# Search over the biaxial strain in the (0001) plane for a target minimum direct gap of Si3Ge (R3m)

At which biaxial strain in the (0001) plane does the minimum direct gap of Si3Ge (R3m) come to 0.82 eV, within 0.03 eV? This is determined with revPBE in Quantum ESPRESSO. The geometries were taken from an earlier relaxation with PBEsol. Calculations are available for -1.5, -0.75, 0, +0.75 and +1.5 % only.

The search is started at 0 %, which gives 1.19 eV. The value is too high. Since one run does not show which way to go, a second run is made at −0.75 %, giving 1.29 eV. The last step went the wrong way, so +0.75 %, on the other side, is tried next. It gives 1.02 eV. Linear estimation from the last two results gives about +1.86 %. At +1.5 %, the nearest setting available, 0.83 eV is obtained. The target of 0.82 eV is met within the tolerance, and the search is stopped.